### Searching among films with (11-20) faces that contain sulfur for a target ionisation energy

The task is to find, among 11 films with (11-20) faces that contain sulfur, a crystal whose ionisation energy is 6.134 eV, within 0.070 eV. Each candidate is calculated in turn with PBE as implemented in Quantum ESPRESSO. The band gap of each candidate is known from earlier calculations and is listed in the following table.

\begin{tabular}{lrrr}
\hline
candidate & crystal structure & film & band gap (eV) \\
\hline
SnPbTeS(11-20) & R3m & 6.6 Å & 0.4 \\
LiScS2(11-20) & R-3m & 7.4 Å & 2.0 \\
CdPbSeS(11-20) & P3m1 & 4.1 Å & 0.9 \\
CdZnS2(11-20) & R3m & 8.0 Å & 2.0 \\
ZnCdHgS3(11-20) & P3m1 & 4.1 Å & 1.9 \\
Sn2Pb3SeS4(11-20) & R3m & 6.4 Å & 0.5 \\
ScTlS2(11-20) & P6\_3/mmc & 9.5 Å & 1.5 \\
ZnS(11-20) & R3m & 7.7 Å & 2.5 \\
Zn5Se4S(11-20) & R3m & 4.0 Å & 2.5 \\
MgZn4S5(11-20) & R3m & 5.8 Å & 2.7 \\
CuInS2(11-20) & P3m1 & 3.9 Å & 1.1 \\
\hline
\end{tabular}

In films with (11-20) faces that contain sulfur, as earlier results show, those with a larger band gap mostly also have a higher ionisation energy. The search is directed accordingly.

Starting with ScTlS2(11-20), we obtain an ionisation energy of 4.267 eV.

Because this is too low, the search moves to ZnS(11-20), a crystal with a larger band gap of 2.5 eV. Its result is 6.175 eV.

The search thus ends with this crystal, which meets the target within the tolerance.